### Finding the strain along [001] under uniaxial stress that gives InS (I4/mcm) a chosen volume per atom

At which strain along [001] under uniaxial stress does the volume per atom of InS (I4/mcm) reach 26.461 Å³, within 0.020 Å³? Calculations with PBE in Quantum ESPRESSO 7.5 answer this. Runs can be made at -0.75, 0, +0.75 and +1.5 % only.

At 0 %, the first result is 26.295 Å³.

So far the value was too low. The search moved to +1.5 % because stretching a crystal usually gives it more volume. This run gave 26.505 Å³.

The target lies between the results at 0 % and +1.5 %. The next run is at +0.75 %, between the two. It gives 26.401 Å³.

The search ended without a suitable setting. The settings +0.75 % and +1.5 % are neighbours, and the target lies between their results. Neither result is within the tolerance. The closest is +1.5 %, with 26.505 Å³. Linear interpolation places the target of 26.461 Å³ at about +1.18 %.

All runs are given in the following table. They appear in the order in which they were made.

| strain (%) | volume per atom (Å³) |
|---|---|
| 0 | 26.295 |
| 1.5 | 26.505 |
| 0.75 | 26.401 |